The search covers 13 crystals that contain germanium and seeks a minimum direct gap of 0.82 eV, within 0.08 eV. Each step is one rev-vdW-DF2 calculation in Quantum ESPRESSO 7.5. The formation energy of each candidate is known from earlier calculations and listed below.

```
candidate,formation energy (eV/atom)
MgGe2SnS5 (P3m1),-0.5736
Ge4TeSeS2 (Cm),-0.2518
InGe2SbS5 (P3m1),-0.4386
Ge3SnCl8 (P-6m2),-0.8229
GePbI2Br2 (R-3m),-0.8359
ScGe2BiTe5 (P3m1),-0.4397
BaGeF4 (P4/nmm),-3.1050
Ge4SeS3 (Imm2),-0.3251
GeSnBi4Te8 (C2/m),-0.2181
GeBi2Se4 (R3m),-0.3219
AlGeTe3 (P-31m),-0.2348
Ge5Sn3Se4S4 (Pm),-0.3934
Ge2Bi2Se5 (P-3m1),-0.3221
```

Guide: among crystals that contain germanium, earlier results link a higher formation energy with a smaller minimum direct gap in most cases. The search starts with BaGeF4, which gives 4.00 eV. Since the value is too high, the next candidate has a higher formation energy: Ge3SnCl8, with -0.8229 eV/atom. Result: 2.24 eV. The result is above the target. A higher formation energy is needed, so GeSnBi4Te8 (-0.2181 eV/atom) comes next and gives 0.40 eV. A straight line through the last two results puts the target at a formation energy of about -0.3562 eV/atom. Of those left, Ge4SeS3 (-0.3251 eV/atom) is nearest and gives 0.77 eV. With this result the target 0.82 eV is met, and this crystal is the answer.